Here the question is which of 8 single layers reaches an effective electron mass of 0.167 mₑ, within 0.020 mₑ. We answer it by calculating one candidate after another with PBEsol in Quantum ESPRESSO.

The table below collects the band gap of every candidate, taken from earlier calculations.

\begin{tabular}{lr}
\hline
candidate & band gap (eV) \\
\hline
AlHO2 & 4.30 \\
PbCl2 & 2.95 \\
Al2GaIn3S6 & 2.12 \\
Na2O & 1.05 \\
HgSbSeS2 & 1.01 \\
GeSnBi4Te8 & 0.60 \\
Hg2Sb2Se5S & 0.67 \\
W3TeS5 & 1.65 \\
\hline
\end{tabular}

Earlier results indicate that, within single layers, the effective electron mass is mostly larger where the band gap is larger. This trend guides the selection. First in line is GeSnBi4Te8, with a calculated effective electron mass of 0.098 mₑ. To raise the result, the next candidate is HgSbSeS2, whose band gap of 1.01 eV is larger. It gives 0.299 mₑ. A straight line through the last two results puts the target at a band gap of about 0.74 eV. Of the candidates left, Hg2Sb2Se5S comes nearest with 0.67 eV, and it gives 0.154 mₑ. With this result, the search has found the crystal it looks for.